We have 10 crystals of space group P3m1. We want one with an effective hole mass of 1.06 mₑ, give or take 0.02 mₑ. Each candidate is calculated separately with PBEsol in VASP. Here is a table of the band gap for all candidates. The values come from earlier calculations.

| candidate | band gap (eV) |
|---|---|
| Mg6Te2Se3S | 1.50 |
| ScGaO3 | 2.72 |
| Zn4Te3Se | 0.61 |
| Al4AsP3 | 1.55 |
| Cd5PbSe3S3 | 0.90 |
| InSiCN | 1.55 |
| Al4GaInN6 | 1.42 |
| ZnCd3Te4 | 0.66 |
| Zn5CdTe5Se | 0.41 |
| KLuMgH6 | 1.30 |

We can use earlier results for crystals of space group P3m1. In these, a larger band gap usually comes with a larger effective hole mass. So the band gap helps us choose.

The search starts at InSiCN. There the effective hole mass is 0.53 mₑ. This falls short of the target. Next we look for a larger band gap. We take ScGaO3, whose band gap is 2.72 eV. It yields 1.06 mₑ. This crystal fits. The search is over.